Finding a given work function among films that contain aluminium

Which of 9 films that contain aluminium has a work function of 4.248 eV, within 0.030 eV? I calculated the work function for one candidate at a time, using r2SCAN+D3(BJ)-ATM in the unnamed plane-wave code.

Earlier calculations already give the mean nearest-neighbour distance of every candidate. They are listed below.

```
candidate        crystal structure                     film  mean nearest-neighbour distance (Å)
HfAl(11-20)                WC type                   10.7 Å                                 2.85
TiAl2Ag(110)                P4/mmm                   10.2 Å                                 2.76
Al3Pt2(10-10)                P-3m1                    7.3 Å                                 2.46
AlB2(10-11)                 P6/mmm                    6.1 Å                                 1.88
Al2Cu(010)                    Cmcm                   11.7 Å                                 2.62
TiAl2(100)                    Cmmm                    7.8 Å                                 2.74
AlCu8(100)                  I4/mmm                    7.6 Å                                 2.47
MgAl2In3(10-10)                  –  10 Å, Al at the surface                                 2.79
ThLuAl6(11-20)               P-6m2                   15.7 Å                                 2.79
```

The choice of candidates rests on earlier results for films that contain aluminium: those with a larger mean nearest-neighbour distance mostly have a smaller work function.

1. The first candidate is Al3Pt2(10-10), with a work function of 4.750 eV.
2. The value is too high, so a larger mean nearest-neighbour distance is needed. ThLuAl6(11-20), at 2.79 Å, gives 3.789 eV.
3. A straight line through the last two results puts the target at a mean nearest-neighbour distance of about 2.63 Å. Of those left, Al2Cu(010) comes nearest (2.62 Å), and it gives 4.493 eV.
4. The last two results give a linear estimate of about 2.68 Å for the mean nearest-neighbour distance. Among the remaining candidates, TiAl2(100) is nearest at 2.74 Å. It gives 4.246 eV.

That meets the target of 4.248 eV, and the search stops after four runs.